For Al2GeSnO6 (R3), I want the biaxial strain in the (0001) plane that puts the mean nearest-neighbour distance at 1.942 Å, within 0.001 Å. The runs use MACE-MPA-0 in MACE 0.3.16. I can give results for -1.2, 0, +1.2 and +2.4 % only, since these are the settings at which runs are possible.

Starting at 0 %, I get 1.952 Å. The value so far is too high. Since stretching a crystal usually moves its atoms apart, I moved to -1.2 %, which gave 1.942 Å. That is close enough to the target of 1.942 Å, and the search ends here.